Dependence of the strain normal to the plane of AlCu (P4/mmm) on the biaxial strain in the (110) plane

The aim is to find the biaxial strain in the (110) plane at which the strain normal to the plane of AlCu (P4/mmm) reaches 1.2 %, within 0.1 %. Calculations with PBE in VASP are used to answer this. Calculations are available only at the settings -2, -1, +1 and +2 %.

At +2 %, the first calculation yields -1.1 %. The value so far is too low. Since a crystal that is stretched in a plane usually gets thinner across it, the next run used -1 %, which gave 0.5 %. A straight line through the last two runs reaches the target at about -2.3 %. The nearest available setting is -2 %, which gives 1.1 %. The result falls within the tolerance, which ends the search after three runs.